**Search over share of Sc replaced by Al for a set volume per atom of ScN (rock salt)**

The question is which share of Sc replaced by Al brings the volume per atom of ScN (rock salt) to 8.3 Å³, within 0.1 Å³. Calculations with PBEsol in GPAW 26.7.0 answer it. The available settings are 0, 25, 50, 75 and 100 %. No others can be run.

The first run, at 50 %, gives 9.9 Å³. The result lies above the target. With one point, the trend is unknown. The next run, at 75 %, gives 9.2 Å³.

The value improved but still misses the target. The search moves on to 100 % and gets 8.3 Å³. The value falls inside the tolerance. The search took three runs in all.